I want the minimum direct gap of Zn2SeS (P3m1) to come to 1.310 eV, within 0.007 eV, and I search for the biaxial strain in the (0001) plane that achieves this with PBEsol calculations in GPAW. I can only run the calculations at -3.6, -2.4, -1.2 and 0 %, so the answer must be picked from these settings.

My first run, at −1.2 %, gives 1.324 eV.

Too high, but from one point I do not know which way to move. A second run at −2.4 % gives 1.289 eV. No setting reaches the target within the tolerance. The neighbouring settings −2.4 % and −1.2 % give results on either side of 1.310 eV, but neither is close enough. The closest is −1.2 %, with 1.324 eV. A straight line between the two results reaches 1.310 eV at about −1.7 %.